The objective was an effective electron mass of 1.07 mₑ, within 0.02 mₑ, from one of 13 crystals of three elements. Candidates were calculated one after another in Quantum ESPRESSO 7.5 with PBE.

The table below records the minimum direct gap of each candidate, as obtained in earlier calculations.

| candidate | minimum direct gap (eV) |
|---|---|
| MgHfO3 (Cmce) | 3.46 |
| Na7AgO4 (R-3m) | 1.03 |
| Na3Ag2F5 (Immm) | 1.42 |
| Ca2PbBr6 (P-3m1) | 3.40 |
| GaPSe4 (I-4) | 1.84 |
| Ga4As3P (R3m) | 0.40 |
| Zn2As3I (C2/c) | 1.18 |
| GaAlN2 (P-4m2) | 2.67 |
| Al5GaN6 (P3m1) | 3.34 |
| ZrHf3O8 (P-43m) | 4.46 |
| GePb2O6 (C2) | 0.38 |
| Sr3Ti2O7 (I4/mmm) | 2.21 |
| NbNO (I4_1md) | 1.50 |

The candidates were ordered using a trend found in earlier results for crystals of three elements: those with a larger minimum direct gap mostly had a larger effective electron mass. The initial candidate, Ga4As3P, yielded an effective electron mass of 0.03 mₑ. Too low. The next candidate, ZrHf3O8, had a larger minimum direct gap (4.46 eV) and gave 1.07 mₑ. This crystal satisfied the criterion, and the search was closed.